C (diamond) with the thickness of a hydrogen-capped film with (110) faces varied to match a required band gap

Task: find the thickness of a hydrogen-capped film with (110) faces that gave C (diamond) a band gap of 2.175 eV, to within 0.030 eV. The calculations were done with PBEsol in GPAW. The available settings were 3.8, 5, 6.3 and 7.5 Å, and no calculations were made between or beyond them.

A first run was made at 5 Å. It gave 2.342 eV. Too high, but one run alone did not reveal which way to move. A run at 3.8 Å followed and gave 2.760 eV. That step moved away from the target, so we turned to 6.3 Å, on the other side, and obtained 2.274 eV. The result had moved towards the target without reaching it, so 7.5 Å was tried next, with 2.160 eV as the result. With the result inside the tolerance around the target of 2.175 eV, the search finished after four runs.